Using UPET 0.3.1 with PET-OMat-S, we locate the strain along [0001] under uniaxial stress at which ZrHf3C4 (R-3m) reaches a density of 11.156 g/cm³ to within 0.007 g/cm³. The available settings are limited to -2.25, -1.5, -0.75 and 0 %.

Our starting point is 0 %, with a result of 11.067 g/cm³. We know that stretching a crystal usually lowers its density. As the present value is too low, the search continues with -1.5 % and obtains 11.155 g/cm³. With 11.155 g/cm³ at -1.5 %, the target of 11.156 g/cm³ is met.